### Search over biaxial strain in the (0001) plane for a chosen minimum direct gap of Al2SeS (P3m1)

Question: at which biaxial strain in the (0001) plane does the minimum direct gap of Al2SeS (P3m1) reach 2.28 eV, within 0.02 eV? I answer it with PBE+D3(BJ) calculations in GPAW 26.7.0. My calculations are restricted to -0.8, 0, +0.8 and +1.6 %, so the answer has to come from those runs.

At 0 % the first run gives 2.39 eV.

Too high, and the direction is unknown after one run. Second run at +0.8 %: 2.27 eV.

This is close enough to 2.28 eV, and the search ends.

From interpolation between the runs, 2.28 eV itself would fall at about +0.733 %.